Sought: a crystal among 9 crystals that contain zirconium whose maximum zone-centre phonon frequency without LO shift is 554 cm⁻¹, within 10 cm⁻¹. The maximum zone-centre phonon frequency without LO shift is obtained with PET-MAD-S 1.6 in UPET, for one candidate at a time.

The following table lists the candidates together with their mean nearest-neighbour distance, taken from earlier calculations.

| candidate | mean nearest-neighbour distance (Å) |
|---|---|
| ZrTiTa4Si12 (P2) | 2.549 |
| ZrWSi4 (C2/m) | 2.628 |
| ZrHf3N4 (R-3m) | 2.258 |
| ZrWGe4 (P2) | 2.660 |
| ZrHfVN3 (P3m1) | 2.180 |
| ZrHf4N5 (R-3m) | 2.259 |
| Zr3TiN2 (Amm2) | 2.183 |
| ZrV9 (P-6m2) | 2.689 |
| ZrTiMoSi6 (P2) | 2.543 |

In the earlier results for crystals that contain zirconium, the maximum zone-centre phonon frequency without LO shift was mostly lower for crystals whose mean nearest-neighbour distance is larger. This trend guided the order in which candidates were examined.

1. The first candidate is ZrWSi4, and its maximum zone-centre phonon frequency without LO shift comes out as 373 cm⁻¹.
2. Since the value is too low, a candidate with a smaller mean nearest-neighbour distance is chosen. ZrHf4N5 (2.259 Å) gives 523 cm⁻¹.
3. A straight line through the last two results puts the target at a mean nearest-neighbour distance of about 2.183 Å. Of the remaining candidates, Zr3TiN2 comes closest (2.183 Å), and it gives 543 cm⁻¹.
4. A straight line through the last two results puts the target at a mean nearest-neighbour distance of about 2.141 Å. Of the remaining candidates, ZrHfVN3 comes closest with 2.180 Å, and it gives 579 cm⁻¹.

The search is concluded without a match. From the results obtained and the rule used to guide the search, the wanted crystal is expected to have a mean nearest-neighbour distance between 2.180 Å and 2.183 Å, but none of the untried candidates falls within this interval. The closest value found was that of Zr3TiN2, 543 cm⁻¹.